## Target mean nearest-neighbour distance of ZrMoN2 (P-3m1): scan over biaxial strain in the (11-20) plane

The mean nearest-neighbour distance of ZrMoN2 (P-3m1) was to be brought to 2.2341 Å, within 0.0020 Å, by choice of the biaxial strain in the (11-20) plane. The runs used PET-OMat-S in UPET 0.3.1. The set of settings was fixed in advance at -1.5, 0, +1.5 and +3 %, so runs could be made at these values only.

The search began at 0 %, which gave 2.2267 Å. With the value so far too low, the search moved to the side indicated by the physics, because stretching a crystal usually moves its atoms apart. The run at +3 % gave 2.2514 Å. A straight line through the last two runs reached the target at about +0.9 %. The nearest setting available, +1.5 %, gave 2.2388 Å. The search stopped here with no setting inside the tolerance. The target, 2.2341 Å, lay between the results of the adjacent settings 0 % and +1.5 %, and neither was within the tolerance. Of the two, +1.5 % was closer, with 2.2388 Å. A straight line between the results met the target at about +0.9 %.

The runs were made in the following order.

\begin{tabular}{lr}
\hline
strain (\%) & mean nearest-neighbour distance (Å) \\
\hline
0 & 2.2267 \\
3 & 2.2514 \\
1.5 & 2.2388 \\
\hline
\end{tabular}